At which biaxial strain in the (001) plane does the mean nearest-neighbour distance of IrO2 (rutile) reach 1.9493 Å, within 0.0010 Å? Calculations with PBEsol in VASP 6.6.1 are used to find out. For this, the options are -2.25, -1.5, -0.75 and 0 %, with nothing outside that list.

The search opens with a run at 0 %. The result is 1.9590 Å.

The current value is too high. It is known that stretching a crystal usually moves its atoms apart, so −0.75 % is the sensible next setting. It gives 1.9496 Å. That is within tolerance of the target, so the search stops here after two runs.